Using VASP at the PBEsol level, we search for the pressure at which the mean nearest-neighbour distance of NiAg2Sn (Pmmn) equals 2.66 Å within 0.01 Å. The available runs are restricted to settings of 0, 5, 10 and 20 GPa.

The search starts at 5 GPa and returns 2.69 Å. The value obtained so far is too high. Since pressure usually brings the atoms closer together, the next run used 10 GPa, which gave 2.67 Å. This falls within the tolerance, and the search is accordingly concluded.